The aim is to find the biaxial strain in the (001) plane at which the mean nearest-neighbour distance of ZrTaCu2 (P4mm) reaches 2.701 Å, to within 0.001 Å. This is answered with PBEsol calculations in VASP. Only the settings 0, +1, +2 and +3 % are available for these runs.

The first run, at 0 %, gives 2.690 Å. It is known that stretching a crystal usually moves its atoms apart. With the present value too low, the search therefore moves to +2 %, which returns 2.698 Å. Fitting a straight line to the last two results puts the target at roughly +2.8 %. The closest setting that can be used is +3 %, and it gives 2.703 Å. Linear interpolation between the results for +2 % and +3 % reaches the target of 2.701 Å at about +2.6 %, which is not an available setting. Neither neighbour lies within tolerance, and the nearer result is that of +3 %, at 2.703 Å.